We wanted to find the pressure at which the lattice parameter a of Ga4In4Se7S (P3m1) came to 3.7416 Å, within 0.0070 Å, and answered this with LDA calculations in VASP 6.6.1. Only 0, 2, 4 and 8 GPa were open to calculation, so the answer had to be chosen from among these values.

The search started with a run at 0 GPa, which gave 3.8223 Å.

The result so far was too high. Since pressure usually shortens the lattice parameters, the next run used 4 GPa, which gave 3.7404 Å.

The result was close enough to 3.7416 Å, within the tolerance, and the search stopped here.